**Finding the pressure that gives Sr2TiPbO6 (Amm2) a chosen minimum direct gap**

We look for the pressure that gives Sr2TiPbO6 (Amm2) a minimum direct gap of 2.001 eV, to within 0.020 eV. Each run is a PBE calculation in VASP. For this search, the available settings are 0, 3, 6, 9 and 12 GPa. Values in between cannot be calculated.

The first run, at 0 GPa, gives 1.686 eV. At the end of the range, the first run gave a value that is too low. That leaves settings on one side only. Next is 6 GPa, which gives 1.913 eV. A straight line through the last two runs reaches the target near 8.3 GPa. The closest available setting is 9 GPa. It gives 1.988 eV. Close enough. The target of 2.001 eV is reached, and the search ends after three runs.